## Crystals that contain tin screened for effective electron mass

We calculate the effective electron mass of 13 crystals that contain tin one after the other with r2SCAN in VASP, until a value lies within 0.02 mₑ of 0.23 mₑ. The geometries come from a prior relaxation with r2SCAN+rVV10. Earlier calculations give the band gap of each candidate, listed below.

| candidate | structure | band gap (eV) |
|---|---|---|
| Sn2OF2 | C2/m | 2.60 |
| SnBiSbTe4 | C2/m | 0.56 |
| GeSnBi4Te8 | C2/m | 0.74 |
| Ge5Sn3Se8 | P1 | 0.98 |
| Sn2TeSe | Pmn2_1 | 0.57 |
| GeSnS3 | P2_1/c | 1.67 |
| MgSnS2 | P4/nmm | 0.74 |
| ZnSnO2 | P4mm | 1.78 |
| CdSn5S6 | Pm | 0.73 |
| PbSnS2 | P3m1 | 0.93 |
| SiSnC2 | P-6m2 | 0.68 |
| GeSnSe2 | Pmn2_1 | 0.79 |
| MgSnO2 | P4/nmm | 2.30 |

Earlier results for crystals that contain tin show that those with a larger band gap mostly have a larger effective electron mass. This guides the choice of candidates.

The first candidate is GeSnS3, with an effective electron mass of 1.07 mₑ.

To bring the value down, SnBiSbTe4 is chosen for its smaller band gap of 0.56 eV. It yields 0.16 mₑ.

The last two results, on a straight line, place the target near a band gap of 0.65 eV. We take SiSnC2, the closest of the rest at 0.68 eV, and obtain 0.34 mₑ.

That is too high, so a crystal with a smaller band gap comes next: Sn2TeSe, with a band gap of 0.57 eV. It gives 0.22 mₑ.

The search therefore ends: this is the crystal sought.